The aim is to find the biaxial strain in the (001) plane at which Zr2Ag (I4/mmm) has a basal-plane Drude plasma energy of 3.880 eV to within 0.010 eV. Each run is a PBEsol calculation in the unnamed code. The accessible settings are limited to -0.75, 0, +0.75 and +1.5 %.

A first calculation at 0 % returns 3.970 eV.

The value is too high, but a single point gives no direction. At +0.75 % the result is 3.873 eV.

This is within the tolerance, so the search ends after two runs.